For LiNbO3 (R3c), the biaxial strain in the plane normal to [001] is sought at which the volume per atom equals 9.93 Å³, with a tolerance of 0.02 Å³. The values are obtained from calculations with LDA in the unnamed plane-wave code. The set of permitted settings comprises -2.25, -1.5, -0.75 and 0 % and nothing beyond these.

An initial calculation at 0 % yields 10.15 Å³.

It is known that stretching a crystal usually gives it more volume. As the value at this stage is too high, the search proceeds to -1.5 %, which gives 9.94 Å³.

The result is therefore close enough to the target of 9.93 Å³, and the search ends after two runs.